**Lattice parameter a of NiRu2SiGe2 (P3m1) as a function of pressure**

Calculations with PBEsol in VASP 6.6.1 were used to determine the pressure at which the lattice parameter a of NiRu2SiGe2 (P3m1) reaches 4.117 Å, within 0.003 Å. No settings other than 0, 3, 6, 9 and 12 GPa were considered in the calculations.

A first run is made at 12 GPa. It gives 4.102 Å. The next run used 6 GPa, which gave 4.132 Å. This setting was chosen on the side indicated by physics, since pressure usually shortens the lattice parameters and the preceding value was too low.

A straight line through the last two runs reaches the target at about 9.0 GPa. The nearest available setting is 9 GPa, which gives 4.117 Å. This value lies within the tolerance, so the search was concluded after three runs.